# Determination of the share of Hg replaced by Zn at which MgCdHg2Te4 (Pmm2) attains a specified volume per atom

The volume per atom of MgCdHg2Te4 (Pmm2) is to be brought to 32.218 Å³, within 0.200 Å³, by adjusting the share of Hg replaced by Zn. Each run is a PET-MAD-S 1.6 calculation in UPET 0.3.1. The available runs are limited to the settings 0, 25, 50, 75 and 100 %.

At 25 %, the starting point, the result is 34.007 Å³. Since the result is too high and its trend with the setting is not yet known, a further run follows at 0 %, with 34.964 Å³. Linear estimation from the last two runs suggests 72 %. Taking the nearest available setting, 75 %, one obtains 32.199 Å³. The result meets the target within the tolerance, and the search stops here, after three runs.